This section records a search among 8 crystals of space group P3m1 that contain phosphorus for one with a Young's modulus of 108 GPa, within 10 GPa. Each candidate was calculated in turn with r2SCAN in VASP 6.6.1. The table below lists the volume per atom of each candidate, taken from earlier calculations.

```
candidate  volume per atom (Å³)
B2PN                      8.785
AlInSbP                  27.495
B3P2N                     9.791
Al3AsP2                  21.249
Al2InP3                  22.131
AlBSbP                   19.528
Ga3SbAsP                 23.849
GaAlP2                   20.385
```

I relied on a trend seen in earlier results for crystals of space group P3m1 that contain phosphorus: where the volume per atom is larger, the Young's modulus mostly falls.

A first run for GaAlP2 gives 134 GPa. That is too high, so I turned next to a crystal with a larger volume per atom: Al3AsP2, whose volume per atom is 21.249 Å³. It gives 125 GPa. Too high, so I looked for a larger volume per atom and took Al2InP3 (22.131 Å³). The result is 114 GPa. So this is the crystal that the search was meant to find, reached after three runs.